# Crystals of space group P3m1: selection by volume per atom

Among 10 crystals of space group P3m1, a crystal is sought whose volume per atom equals 13.58 Å³, within 0.70 Å³. Each candidate is calculated in turn with PET-OMat-S in UPET. The table below gives the mean atomic mass of each candidate, which is available in advance.

| candidate | mean atomic mass (u) |
|---|---|
| Mg3TeSe2 | 59.7 |
| AlGaBiSb | 106.9 |
| Ge4SnC | 70.2 |
| SrCd2BiSb | 128.6 |
| HgGeAsN | 90.5 |
| Al3Ga2InAs6 | 65.4 |
| CdCuO2 | 52.0 |
| VMoP2 | 52.2 |
| Mg2HgSeS2 | 65.4 |
| MgZn5Te3Se3 | 80.9 |

Earlier results for crystals of space group P3m1 show that those with a higher mean atomic mass mostly have a larger volume per atom, and this guides the choice.

The first candidate is HgGeAsN, with a calculated volume per atom of 20.70 Å³. The value is above the target. Moving to a lower mean atomic mass, the search turns to Al3Ga2InAs6 (65.4 u), which gives 24.58 Å³. Contrary to the rule of thumb, Al3Ga2InAs6 gives a value further from the target, which shows that the mean atomic mass is not the only factor. Further candidates are calculated. A lower mean atomic mass is needed after this high result, and CdCuO2, at 52.0 u, is calculated next, giving 14.05 Å³. With a result of 14.05 Å³, CdCuO2 meets the target of 13.58 Å³, and the search ends after three runs.